# CaLiAlAg (F-43m): determination of the pressure that yields a target maximum zone-centre phonon frequency without LO shift

For CaLiAlAg (F-43m), the pressure is varied until the maximum zone-centre phonon frequency without LO shift comes within 1.0 cm⁻¹ of 333.1 cm⁻¹, with each setting calculated in SIESTA at the PBE level. No setting other than 0, 2.5, 5, 7.5 and 10 GPa can be used in a run.

A first calculation at 10 GPa yields 361.4 cm⁻¹. The first run was made at the extreme setting of the range, and the value obtained there was too high. Only settings on one side remain, so 5 GPa is run next. It gives 335.4 cm⁻¹. The last step went in the right direction but not far enough, so the next run is made further on, at 0 GPa. It gives 306.2 cm⁻¹. The target lies between the results at 0 GPa and 5 GPa, so the next run is made at 2.5 GPa, between these two settings. It gives 329.8 cm⁻¹. No setting meets the tolerance. The target of 333.1 cm⁻¹ lies between the results for the neighbouring settings 2.5 GPa and 5 GPa, but neither result is close enough. The closest is 5 GPa, with 335.4 cm⁻¹. A straight line between the two results reaches the target at about 4.0 GPa.